Using WC in Quantum ESPRESSO, we calculate the density of NaCNO (R3m) at several settings of the pressure, looking for the one that gives 2.043 g/cm³ within 0.020 g/cm³. Runs are available at 0, 2, 4 and 8 GPa and at no other settings.

To begin, we try 8 GPa. The result is 2.300 g/cm³.
Our current value is too high. Because pressure raises the density, the next run uses 4 GPa, and the result is 2.116 g/cm³.
The straight line through our last two points crosses the target near 2.4 GPa. Running at 2 GPa, the closest setting, gives 2.001 g/cm³.
This search does not succeed. The neighbouring settings 2 GPa and 4 GPa give results on either side of the target of 2.043 g/cm³, but both are outside the tolerance. The closer result belongs to 2 GPa, at 2.001 g/cm³. Joining the two results with a straight line, we would expect the target at about 2.7 GPa.